The question here is which of 8 crystals of space group F222 has a density of 2.599 g/cm³, within 0.200 g/cm³. The density is calculated one candidate at a time with PBE in VASP 6.6.1.

Known values of the mean atomic mass for the candidates are collected in this table.

| candidate | mean atomic mass (u) |
|---|---|
| ZrSiO4 | 31 |
| TiNiSi2Ge2 | 51 |
| HfSiO4 | 45 |
| HfNbGe4 | 94 |
| HfNbSi4 | 64 |
| NbMoSi2Ge2 | 65 |
| TiSiO4 | 23 |
| TiMoSi2Ge2 | 58 |

The choice of candidates is guided by earlier results for crystals of space group F222, in which a higher mean atomic mass mostly came with a higher density.

The search begins with TiNiSi2Ge2. Its calculated density is 5.849 g/cm³.

Since the value is too high, the next candidate is TiSiO4, with a lower mean atomic mass of 23 u. Its result is 2.284 g/cm³.

From a linear estimate through the last two results, the target lies near a mean atomic mass of 25 u. The closest remaining candidate is ZrSiO4, at 31 u, which gives 2.635 g/cm³.

It matches the target of 2.599 g/cm³ within the tolerance, and the search stops after three runs.